Biaxial strain in the (001) plane needed for a given volume per atom in NbAlO4 (Imm2)

At what biaxial strain in the (001) plane does the volume per atom of NbAlO4 (Imm2) come to 16.94 Å³, within a tolerance of 0.01 Å³? Calculations with PBEsol in SIESTA 5.4.2 are used to find out. For this question the available runs cover 0, +1, +2 and +3 % only.

The search begins at 0 %, where the result is 16.80 Å³. The value so far is too low, and since stretching a crystal usually gives it more volume, the next setting to try is +2 %, which gives 16.90 Å³.

A straight line through the last two runs reaches the target at about +2.8 %. The nearest available setting is +3 %, which gives 16.94 Å³. The value is close enough to the target of 16.94 Å³, which ends the search after three runs.